Choice of strain along [010] under uniaxial stress to reach a specified density for CsCdI2Br (Pmmm)

Using VASP 6.6.1 with PBEsol, a series of runs is made to locate the strain along [010] under uniaxial stress at which the density of CsCdI2Br (Pmmm) matches 5.091 g/cm³ to within 0.005 g/cm³. The available runs are restricted to -1.2, 0, +1.2 and +2.4 %.

A first calculation at 0 % returns 5.104 g/cm³. It is known that stretching a crystal usually lowers its density. With the present value too high, the search therefore moves to +2.4 %, which returns 5.047 g/cm³. With the results at 0 % and +2.4 % on either side of the target, +1.2 % is chosen as a point in between, giving 5.077 g/cm³. The search ends without a match. Settings 0 % and +1.2 % are neighbours, and their results bracket the target of 5.091 g/cm³, yet both fall outside the tolerance. Of the two, 0 % comes closest, with 5.104 g/cm³, and linear interpolation puts the target at roughly +0.6 %.